Which of 15 crystals that contain arsenic has a minimum direct gap of 0.87 eV, within 0.04 eV? To find out, we calculate the minimum direct gap with PBE in FLEUR for one candidate after another. The atomic positions and cell shapes were taken from a prior relaxation with PBEsol. Each candidate's mean atomic mass is known in advance and appears in the table below.

| candidate | structure | mean atomic mass (u) |
|---|---|---|
| Ca2ZnAs2 | I4/mmm | 59.08 |
| GaInAsP | P3m1 | 72.61 |
| AlB2AsP2 | I-4m2 | 30.91 |
| K3Li3AsP | R3m | 30.50 |
| K4CdAs2 | R-3m | 59.81 |
| Al2GaAs2P | P3m1 | 50.75 |
| AlGa2As3 | P3m1 | 65.20 |
| KSr2AsCl2 | P-6m2 | 60.03 |
| Al4SbAs3 | Pmm2 | 56.81 |
| AlGa2SbAs2 | I-4m2 | 73.01 |
| Ca3In2As4 | Pnnm | 72.17 |
| SrInAs | P3m1 | 92.45 |
| Al2Ga2AsP3 | Pm | 45.16 |
| GaIn2AsP2 | Imm2 | 72.71 |
| Ca6AsPN2 | P4/mmm | 37.44 |

Earlier results for crystals that contain arsenic show that those with a higher mean atomic mass mostly have a smaller minimum direct gap. This guides the choice of the next candidate.

Starting with Ca3In2As4, we obtain 0.25 eV. Since the value falls short of the target, Al2Ga2AsP3 was taken next because of its lower mean atomic mass of 45.16 u. The result is 1.42 eV. From a linear estimate based on the last two results, the target should lie at a mean atomic mass of roughly 57.86 u. We take Al4SbAs3, whose mean atomic mass of 56.81 u is nearest, and get 0.88 eV. This crystal meets the target of 0.87 eV, and the search stops after three runs.